The aim is to find the share of Si replaced by Ga at which the lattice parameter a of ZrNi2Si2 (I4/mmm) reaches 3.7607 Å, within 0.0010 Å. This is determined by a series of r2SCAN calculations in the unnamed plane-wave code. Calculations are available only at the following settings: 0, 5.56, 10 and 25 %.

The first run, at 25 %, gives 3.7758 Å.

The initial calculation was made at an extreme setting and produced a value above the target. This leaves only settings on one side, and the search proceeds to 10 %, for which the result is 3.7613 Å. This is within the tolerance around the target, and no further runs are needed. The search required two runs in total.